At which biaxial strain in the (100) plane does the density of SrPt2As2 (P4/nmm) hit 10.145 g/cm³, within 0.010 g/cm³? We find out by running PET-OMat-S calculations in UPET 0.3.1. For this study, runs are limited to -2.4, -1.6, -0.8 and 0 %, with nothing in between.

Our first run is at -0.8 %. It comes out at 10.229 g/cm³.

So far the result is too high. We know that stretching a crystal usually lowers its density, so that points to 0 % as the next setting. It gives 10.151 g/cm³.

That is inside the tolerance, so the search stops here after two runs.